The aim is to find the biaxial strain in the (11-20) plane that gives Cd2SeS (P3m1) a density of 5.26 g/cm³, to within 0.01 g/cm³. Runs with Stillinger-Weber in LAMMPS 22 Jul 2025 settle the question. Runs are available only at the following settings: 0, +0.75, +1.5 and +2.25 %.

The first run, at +1.5 %, gives 5.20 g/cm³. The value so far is too low. Since stretching a crystal usually lowers its density, the next setting to try is 0 %, and it gives 5.32 g/cm³. Drawing a straight line through the last two results puts the target near +0.75 %. The closest setting on offer is +0.75 %, and it gives 5.26 g/cm³. That is within the tolerance of the target, so the search ends after three runs in total.